## A target formation energy among crystals of space group P6_3mc

Among 12 crystals of space group P6_3mc, we look for one with a formation energy of -3.081 eV/atom within 0.070 eV/atom. r2SCAN+rVV10 calculations in the unnamed plane-wave code handle one candidate after the other.

The following table lists the mean nearest-neighbour distance for each candidate, taken from earlier calculations.

| candidate | mean nearest-neighbour distance (Å) |
|---|---|
| GaInSe2 | 2.55 |
| TiSiO4 | 1.65 |
| NbNiGe | 2.46 |
| ZnPbSe2 | 2.56 |
| ZnPbTe2 | 2.75 |
| SnSiO4 | 1.66 |
| ZnPbS2 | 2.45 |
| GaTe | 2.55 |
| SnC | 2.18 |
| GaSe | 2.44 |
| Ga2TeSe | 2.50 |
| PbO | 2.24 |

In earlier results, crystals of space group P6_3mc whose mean nearest-neighbour distance is larger mostly show a formation energy that is higher. The choice of candidates relies on this.

For GaSe, the first candidate, the calculation yields -0.677 eV/atom. That is too high, so the next candidate has a smaller mean nearest-neighbour distance: TiSiO4, at 1.65 Å. It gives -3.094 eV/atom. With this result inside the tolerance, the search is complete.